Which of 13 crystals of space group I-4 comes to an effective electron mass of 0.32 mₑ, within 0.04 mₑ? Calculations with PBEsol in ABINIT, made one candidate at a time, answer this.

For each candidate, the minimum direct gap was already available from earlier calculations. These values are as follows.

```
candidate,minimum direct gap (eV)
Ga4InN5,1.2
GaPO4,5.1
Zn5Te4Se,1.2
HfGe2SnO8,2.4
SiGeSn2O8,1.6
AlPS4,2.4
CaIn2Te4,1.3
InPS4,2.4
ScSbO4,3.6
Hf2SiGeO8,4.7
SiGeO4,4.8
Al2CuAgSe4,0.9
AlAg2BS4,2.2
```

Earlier results for crystals of space group I-4 show that those with a larger minimum direct gap mostly have a larger effective electron mass, and I used this to guide the choice.

1. A first calculation for AlAg2BS4 gave 0.22 mₑ.
2. As the result was below the target, the next candidate needed a larger minimum direct gap. HfGe2SnO8, with 2.4 eV, gave 0.28 mₑ.

This crystal is the one that was sought, and the search ended after two runs.